For CsMgCl3 (P6_3/mmc), the question is which biaxial strain in the (0001) plane yields a volume per atom of 28.70 Å³, within 0.10 Å³. The answer is sought through SevenNet-l3i5 calculations performed with SevenNet. Only the settings -3.6, -2.4, -1.2 and 0 % are accessible to the calculations.

The run at 0 % returns 30.00 Å³. At this stage the result is too high. It is known that stretching a crystal usually gives it more volume. The search therefore moves to −2.4 %, where the value is 28.70 Å³. This lies within the tolerance, and the search ends here.